We determine the share of Ga replaced by Al for which the effective hole mass of Ga2TeSe (P-6m2) equals 0.22 mₑ within 0.01 mₑ, and we do so by running PBE+D3(BJ) calculations in the unnamed plane-wave code. Only the settings 25, 50, 75 and 100 % are open to us for calculations.

The search starts at 75 %, where the result is 0.31 mₑ.

We are above the target but cannot yet tell which way to go, so we run at 50 % as well. This gives 0.22 mₑ. The result falls within the tolerance, so no further run is needed.